## Crystals that contain gallium: identification of a crystal with a specified maximum zone-centre phonon frequency without LO shift

Task: among 10 crystals that contain gallium, find one with a maximum zone-centre phonon frequency without LO shift of 721 cm⁻¹ ± 20 cm⁻¹. Candidates are calculated one by one with MACE-MPA-0 in MACE 0.3.16. Earlier calculations give the bulk modulus of all candidates. They are collected in the following table.

\begin{tabular}{lr}
\hline
candidate & bulk modulus (GPa) \\
\hline
LiZnGa2 (P2/m) & 47.59 \\
AlGaInN3 (P3m1) & 155.86 \\
Mg3AlGaO6 (R3m) & 147.78 \\
YSc3Ga2N6 (Cm) & 112.10 \\
Al2GaBAs4 (Pmm2) & 75.61 \\
GaCd2Ni3 (P4/mmm) & 113.86 \\
Al3GaIn3P7 (R3m) & 79.70 \\
GaTlSeO (Pmm2) & 44.81 \\
GaInS3 (R32) & 79.89 \\
Zn2Al3GaO8 (R-3m) & 184.20 \\
\hline
\end{tabular}

Previous results show that, for crystals that contain gallium, the bulk moduli and maximum zone-centre phonon frequencies without LO shift mostly rise together: a higher bulk modulus goes with a higher maximum zone-centre phonon frequency without LO shift. The choice was made accordingly.

First run, YSc3Ga2N6: maximum zone-centre phonon frequency without LO shift 611 cm⁻¹. Too low. Next is Mg3AlGaO6, whose bulk modulus is higher (147.78 GPa). Result: 648 cm⁻¹. Below target, hence a candidate with a higher bulk modulus: AlGaInN3 (bulk modulus 155.86 GPa) gives 719 cm⁻¹. This crystal is the one sought, and the search ends here.